The band gap of Al6GaP7 (Cm) should come to 1.772 eV, within 0.030 eV. Calculations in VASP with r2SCAN show at which biaxial strain in the (010) plane this happens. Runs are possible only at -3, -2, -1 and 0 %.

At 0 %, the first result is 1.919 eV. The first run uses the setting at one end of the range and gives a value that is too high. Only settings on one side remain, so -2 % comes next. It gives 1.608 eV. The last two runs, joined by a straight line, point to about -0.9 %. The next run, at -1 %, the nearest available setting, gives 1.789 eV. The value falls within the tolerance. No further run is needed.